We look for the number of layers at which MoS2 (P6_3/mmc) has an electron affinity of 4.446 eV. A difference of 0.010 eV is allowed. The runs use rVV10 in VASP. The structures used here come from an earlier relaxation with PBE+D3(BJ). Only a fixed set of settings can be used. These are 1, 2, 3 and 4 layers.

The first setting is 1 layer. It gives 4.228 eV. The first run used the setting at one end of the range, and its result was too low. Only settings on one side remain. The next run uses 3 layers and gives 4.442 eV. The result lies within the tolerance of the target value. We stop.